## Screening of crystals that contain oxygen for a chosen minimum direct gap

Which of 13 crystals that contain oxygen has a minimum direct gap of 2.2 eV, within 0.2 eV? To answer this, the minimum direct gap was calculated for one candidate at a time with PBE+D3(BJ) in ABINIT 10.8.3. Structural relaxation had been carried out separately with PBEsol, prior to the calculations reported here. Already available for all candidates is the mean atomic mass, as listed here.

| candidate | structure | mean atomic mass (u) |
|---|---|---|
| SiGe3O8 | Cmmm | 31.16 |
| SiO2 | fluorite | 20.03 |
| Al2O3 | R-3 | 20.39 |
| LaIO | P4/nmm | 93.94 |
| SiO2 | rutile | 20.03 |
| Al2O3 | R-3c | 20.39 |
| Al2O3 | C2/m | 20.39 |
| Al2O3 | R3m | 20.39 |
| Li5BiO | F-43m | 37.10 |
| ZnO | zinc blende | 40.69 |
| SnSiO4 | P6_3 | 35.13 |
| Li8PbO6 | R-3 | 23.91 |
| MgZnCd2O4 | Cm | 47.31 |

Among crystals that contain oxygen, a higher mean atomic mass has mostly gone with a smaller minimum direct gap in earlier results, and the choice of candidates follows this trend.

The search opens with Al2O3 (C2/m), whose minimum direct gap comes out at 5.0 eV.

As the value is above the target, MgZnCd2O4 is chosen next for its higher mean atomic mass of 47.31 u, and it gives 0.5 eV.

From a straight line through the two most recent results, the target corresponds to a mean atomic mass of roughly 37.14 u. The nearest remaining candidate, Li5BiO (37.10 u), gives 0.2 eV.

Contrary to the rule of thumb, the value for Li5BiO lies further from the target, which indicates that the mean atomic mass alone does not decide the outcome. Since the value falls short, a candidate with a lower mean atomic mass comes next. That is Li8PbO6 (23.91 u), which gives 2.7 eV.

Joining the last two results by a straight line gives an estimated mean atomic mass of about 26.55 u, and SiGe3O8, with 31.16 u, is the closest candidate left. Its result is 2.3 eV.

The search thus ends with this crystal, which meets the target within the tolerance.